The question is which of 11 crystals that contain lead has a bulk modulus of 137.32 GPa, within 6.00 GPa. The bulk modulus is calculated with MACE-MPA-0 in MACE 0.3.16, for one candidate at a time.

The following table collects known values. It lists the formation energy of each candidate, as found in earlier calculations.

```
candidate	structure	formation energy (eV/atom)
BaTiSnPbO6	Imm2	-2.3738
Cd2Pb2Te2SeS	P1	-0.4367
CsSnPbCl5	Fmmm	-1.4628
Li2PbO3	Cmc2_1	-1.5407
Pb2SeS	Imma	-0.5553
Ge7Pb	P3m1	0.1030
GeSnPb2Se4	P4/mmm	-0.4068
TaPbO3	cubic perovskite	-2.2086
Ti2SnPb3O9	P4mm	-2.1630
BaSrTiPbO6	F-43m	-2.5150
ZrHfPb2O6	P4/mmm	-2.6211
```

Earlier results for crystals that contain lead show that those with a higher formation energy mostly have a lower bulk modulus. This guides the choice.

The search starts with ZrHfPb2O6. It gives 166.03 GPa.

This is too high. So the next candidate should have a higher formation energy. It is Ti2SnPb3O9, with a formation energy of −2.1630 eV/atom. It gives 69.46 GPa.

A linear estimate from the last two results places the target near a formation energy of −2.4849 eV/atom. The closest remaining candidate is BaSrTiPbO6 (−2.5150 eV/atom). It gives 134.76 GPa.

That matches the target. No further crystal needs to be checked.